The shear strain between [110] and [001] at which BP (zinc blende) reaches a given minimum direct gap

This part of the data set asks at which shear strain between [110] and [001] the minimum direct gap of BP (zinc blende) reaches 3.856 eV, within 0.020 eV. The answer comes from calculations with HSEsol in VASP 6.6.1. All crystal structures in this set come from an earlier relaxation with PBEsol. The data set contains runs for 0, +1.12, +2.25 and +3.38 %, and for no other settings.

Starting at 0 %, the calculation gives 4.343 eV.

The first run used a setting at one end of the available range, and its value came out too high. Only settings on one side of it remain, so the next run uses +2.25 %. It gives 4.028 eV.

A linear estimate from the last two runs gives about +3.5 %. The next run is therefore at +3.38 %, the nearest available setting, and the result is 3.863 eV.

The result is within the tolerance, so the search stops here.